**Target strain normal to the plane for LaCuO2 (R-3m), varying the biaxial strain in the (10-10) plane**

Goal: find the biaxial strain in the (10-10) plane at which the strain normal to the plane of LaCuO2 (R-3m) reaches 0.7 %, within 0.2 %. Calculations with r2SCAN+D4 in the unnamed plane-wave code answer this. We can run at -1.6, -0.8, +0.8 and +1.6 %, nothing in between.

The first run, at +0.8 %, gives -0.7 %. Current result too low, and a crystal that is stretched in a plane usually gets thinner across it, so the search moves to -0.8 %. Result: 0.7 %. Target reached within the tolerance after two runs, so no further runs are needed.